### Screening crystals of three elements by transverse speed of sound

The task: find, among 16 crystals of three elements, a crystal whose transverse speed of sound equals 2.86 km/s to within 0.07 km/s. SevenNet-0 calculations in SevenNet 0.13.0 handle one candidate at a time. For each candidate, the table gives the mean nearest-neighbour distance known from earlier calculations.

| candidate | structure | mean nearest-neighbour distance (Å) |
|---|---|---|
| In2SbP | P3m1 | 2.6540 |
| Ti3CrN4 | C2/m | 2.0887 |
| HfSnO3 | cubic perovskite | 2.2436 |
| WMo3N4 | P-6m2 | 2.1738 |
| Ce2TeS2 | P-3m1 | 2.9047 |
| Zn4S3O | P-43m | 2.1766 |
| Zr7VN8 | P-3m1 | 2.2887 |
| MnCdS2 | I-42d | 2.4654 |
| Al3BiO6 | C2 | 1.7869 |
| Nb4CN3 | Cmmm | 2.1948 |
| LiScF4 | R-3m | 2.1240 |
| AlCoCu | P3m1 | 2.5074 |
| FeCoNi2 | Pmm2 | 2.4567 |
| Hf5GeN8 | Pm | 2.0071 |
| Zr3PtSi4 | Pm | 2.5712 |
| Al4Ni3Ag | R-3m | 2.5859 |

Earlier results for crystals of three elements show that those with a larger mean nearest-neighbour distance mostly have a lower transverse speed of sound. We use this to guide the choice.

The first candidate is Zr3PtSi4, and its transverse speed of sound comes out as 2.28 km/s. We need a smaller mean nearest-neighbour distance and take HfSnO3, with 2.2436 Å. It returns 3.05 km/s. A straight line through the last two results places the target at a mean nearest-neighbour distance of about 2.3244 Å. Among the remaining candidates, Zr7VN8 comes nearest, with 2.2887 Å, and gives 3.65 km/s. The result for Zr7VN8 moves away from the target, against the rule of thumb, so the mean nearest-neighbour distance is not all that counts. The search continues. We need a larger mean nearest-neighbour distance and take AlCoCu, with 2.5074 Å. It returns 2.83 km/s. This meets the target 2.86 km/s, so this crystal is the one we look for. The search ends after four runs.